At what strain along [110] under uniaxial stress does the transverse strain of Al5Ni3Cu2 (P4/mmm) come to -0.9 %, give or take 0.1 %? This search answers the question with PBE calculations run in VASP. Runs are available at -3, -1.5, +1.5 and +3 % and at no other settings.

The first run, at +1.5 %, gives -0.5 %. The value obtained so far is too high. Since a crystal that is stretched in one direction usually shrinks across it, the next run uses +3 %, which gives -0.9 %. The result is close enough to the target of -0.9 %, and no further runs are needed.